Goal: find the pressure at which Cu2SbBr (P3m1) has a lattice parameter a of 3.895 Å (±0.003 Å). All runs used LDA in SIESTA. Runs are only available at 0, 0.5, 1 and 2 GPa.

The first run, at 0 GPa, gives 3.955 Å. The value is too high, and since pressure usually shortens the lattice parameters, the next run uses 0.5 GPa. It gives 3.940 Å.

The last two runs, joined by a straight line, put the target near 2.00 GPa. The closest available, 2 GPa, gives 3.895 Å. That is close enough, so the search stops after three runs.

For reference, here are all the runs in the order they were made.

```
pressure (GPa)  a (Å)
0               3.955
0.5             3.940
2               3.895
```